The question is which of 12 crystals of 5 elements has a volume per atom of 29.3 Å³ within 0.7 Å³. To answer it, we calculate the volume per atom with PBE in VASP, taking the candidates one by one.

We already know the mean atomic mass of all the candidates, and it is given in the following table.

| candidate | mean atomic mass (u) |
|---|---|
| ZrHf2Ti4NbSi8 (Pmm2) | 59.83 |
| Al3GaIn4Sb4As4 (R3m) | 87.29 |
| Ge2Sb2Te2Se2S (Cm) | 92.66 |
| CsKINO8 (I-4m2) | 36.74 |
| Y3AlGa3InN8 (Pm) | 45.61 |
| Ag5PS4ICl (Pm) | 71.74 |
| Ag10P2S8I3Cl (Cm) | 75.55 |
| Al3GaB2As4P2 (Cm) | 44.49 |
| SrCaZrTiO6 (P4_2/m) | 36.28 |
| BaSr2MgGe2O8 (P-3m1) | 43.58 |
| Ti4WMo3C4N4 (P3m1) | 47.95 |
| Ti2Al2Ni2CuRu (P4mm) | 53.96 |

Since earlier results for crystals of 5 elements mostly pair a higher mean atomic mass with a larger volume per atom, we can use the mean atomic mass to steer the search among these candidates.

1. Our first choice is Ti2Al2Ni2CuRu, for which we obtain 13.6 Å³.
2. Since the value is too low, the search turns to a higher mean atomic mass, choosing Ge2Sb2Te2Se2S (92.66 u). It gives 29.7 Å³.

Since this is within the tolerance of the target, this crystal is the one we were looking for.